The pressure at which the volume per atom of CsHgF3 (cubic perovskite) reaches 16.8 Å³, within 0.1 Å³, is sought by calculations with PET-OMAD-S in UPET 0.3.1. Only the settings 0, 2.5, 5 and 10 GPa are available for runs.

The first run, at 0 GPa, gives 19.1 Å³. The value obtained so far is too high. Since pressure lowers the volume per atom, 2.5 GPa was run next, and 18.3 Å³ was obtained.

The last two runs, joined by a straight line, point to about 7.2 GPa. The nearest setting that can be used is 5 GPa, where 17.7 Å³ is found. By linear estimate, the target should be reached at about 8.7 GPa. The next run is therefore made at 10 GPa, which gives 16.8 Å³. The target of 16.8 Å³ is thereby met within the tolerance. No further runs are needed.